The volume per atom of AlCo (CsCl type) as a function of strain along [001] under uniaxial stress

I now ask what strain along [001] under uniaxial stress brings the volume per atom of AlCo (CsCl type) to 11.24 Å³, allowing a tolerance of 0.01 Å³. To find out, I carried out a series of PBEsol calculations in Quantum ESPRESSO. Calculations are available only at the following settings: -2, -1, 0, +1 and +2 %.

I started the search at −1 %, where the value comes out as 11.20 Å³.

It is known that stretching a crystal usually gives it more volume. With the current value too low, this points me towards 0 %, where the result is 11.24 Å³.

This lies within the tolerance of the target, so I end the search here, after two runs.